At which biaxial strain in the (100) plane does the in-plane stress of CsPbBr2Cl (P4/mmm) reach -0.914 GPa, within 0.090 GPa? Calculations with SevenNet-0+D3(BJ) in SevenNet answer this. We can run the calculation at -1.6, -0.8, +0.8 and +1.6 % only.

The first run is at -0.8 %. It gives -0.459 GPa.

So far the value is too high. Since more stretching needs more tensile stress, we move to -1.6 %. The result is -0.957 GPa.

This is within the tolerance of the target value. We stop here after two runs.

To hit -0.914 GPa exactly, interpolation suggests a setting of about -1.531 %.